It is to be found which of 13 crystals that contain gallium reaches a formation energy of -0.6045 eV/atom to within 0.1000 eV/atom. For this, SevenNet-l3i5 calculations in SevenNet 0.13.0 are run on one candidate at a time.

The table below lists the known mean atomic mass of each candidate.

| candidate | structure | mean atomic mass (u) |
|---|---|---|
| Mn3Ga | Pm-3n | 58.63 |
| ScAlGa2O6 | R3 | 30.74 |
| GaTlCu2S4 | I-4 | 66.18 |
| Sc3Ga3In2N8 | Pm | 42.86 |
| ScGaO3 | R-3 | 32.54 |
| AlGa3In2As6 | P3m1 | 76.28 |
| Y6AlGaN8 | C2/m | 46.39 |
| Ga4As3P | R3m | 66.83 |
| GaFe2Ru | Heusler | 70.62 |
| ScGa2InN4 | P-42m | 44.41 |
| Al2GaSbAs2 | I-4m2 | 65.88 |
| Sc2AlGaAs4 | Amm2 | 60.79 |
| LaGaO3 | R-3c | 51.33 |

For crystals that contain gallium, it is known from earlier results that a higher mean atomic mass mostly goes with a higher formation energy. Candidates are chosen with this in mind.

A first calculation was made for Ga4As3P, giving -0.3623 eV/atom.

The last result lies above the target, which points to a crystal with a lower mean atomic mass. Sc2AlGaAs4, at 60.79 u, produces -0.5664 eV/atom.

Since this crystal meets the target, it is taken as the result of the search, which required two runs.